# Finding a chosen volume per atom among crystals of three elements

Which of 12 crystals of three elements has a volume per atom of 13.50 Å³, within 0.60 Å³? The volume per atom is calculated for one candidate at a time. The calculations use PET-OMat-S+D3(BJ) in UPET 0.3.1. No calculation is needed for the mean atomic mass. It is known for every candidate, as listed.

| candidate | structure | mean atomic mass (u) |
|---|---|---|
| Ti3SiO8 | R-3 | 25.0 |
| SrZrO3 | Pnma | 45.4 |
| MgZnO2 | P4/mmm | 30.4 |
| YTaO4 | P2/c | 55.6 |
| Al3Ga5S8 | P3m1 | 42.9 |
| TiPdGe | half-Heusler | 75.6 |
| Ga3Se2S | Cm | 66.5 |
| Nb3Al3N8 | Pm | 33.7 |
| MgWO4 | P2/c | 45.4 |
| Zn5Te2S3 | C2 | 67.8 |
| Mg2TeSe | I-42d | 63.8 |
| Be4Se3S | P-43m | 38.1 |

Earlier results cover crystals of three elements. In them, the volume per atom is mostly larger where the mean atomic mass is higher. This helps decide which candidate to try.

Start with TiPdGe. The calculation gives 17.04 Å³. That is too high. So the next crystal should have a lower mean atomic mass. The choice is Ga3Se2S, with a mean atomic mass of 66.5 u. It gives 23.55 Å³. This step went the wrong way. Ga3Se2S was chosen for its mean atomic mass, but the result moved away. The mean atomic mass alone does not decide. The search continues. Since that is too high, we pick Be4Se3S, whose mean atomic mass is lower at 38.1 u. Its result is 15.97 Å³. A straight line through the last two results puts the target at a mean atomic mass of about 28.8 u. Among the crystals left, MgZnO2 comes nearest, at 30.4 u. It gives 9.66 Å³. The last two results define a straight line. That line meets the target at a mean atomic mass near 35.1 u. So Nb3Al3N8 is next, at 33.7 u. It yields 13.49 Å³. This crystal meets the target of 13.50 Å³. The search is complete.